## Biaxial strain in the (111) plane as a route to a target minimum direct gap in BaSrTi2O6 (Fm-3m)

Calculations with PBE in CP2K 2026.2 are used to find at which biaxial strain in the (111) plane the minimum direct gap of BaSrTi2O6 (Fm-3m) comes to 1.710 eV, within 0.010 eV. Runs could be performed at 0, +1, +2 and +3 % and at no other settings.

At +2 %, the first run yields 1.548 eV. Since the value is too low and a single run gives no direction, a second one follows at 0 %, yielding 1.710 eV. The result falls within the tolerance, which concluded the search.